For Si3GeSnC3 (Pm), runs with CHGNet 0.3.0 in the chgnet package search for the pressure that brings the change in volume per atom to -4.9 %, within 0.2 %. Runs are possible only at 2.5, 5, 7.5 and 10 GPa.

At 10 GPa, the first run gives -6.3 %. Starting from an extreme setting gave a value that was too low. That leaves settings on one side only, and 7.5 GPa comes next, with a result of -5.0 %. The target of -4.9 % is met within the tolerance, and the search is complete after two runs.